The aim is to identify, from 11 crystals that contain aluminium, a crystal whose band gap equals 5.2 eV with a tolerance of 0.2 eV. Candidates are calculated one after another with PBE in ABINIT 10.8.3. Structural relaxation was carried out beforehand at the PBEsol level.

Each candidate is listed below together with its mean atomic mass, which is known beforehand.

| candidate | mean atomic mass (u) |
|---|---|
| Al2CoRu (P4/mmm) | 53.49 |
| MgAl2 (cubic Laves) | 26.09 |
| Sc2TaVAl2As2 (Pm) | 65.70 |
| Sr3Al2Sn2 (Immm) | 79.18 |
| AlGaInSb3 (P3m1) | 96.13 |
| Al2Si2O7 (C2/c) | 20.19 |
| KAlO2 (Fd-3m) | 24.52 |
| ScAlO3 (R3c) | 23.99 |
| AlGaCu2O4 (P-3m1) | 35.97 |
| YAlB2N4 (R3m) | 24.19 |
| AlInAsP (Pmm2) | 61.92 |

Previous results for crystals that contain aluminium reveal an inverse correlation: those with a higher mean atomic mass mostly exhibit a smaller band gap. This informs the order of evaluation.

The search starts with Sc2TaVAl2As2, yielding 0.0 eV. Since the result lies below the target, the next candidate should have a lower mean atomic mass. The choice is Al2Si2O7 (20.19 u), giving 5.2 eV. The target is reproduced within the tolerance, and this crystal is accordingly selected.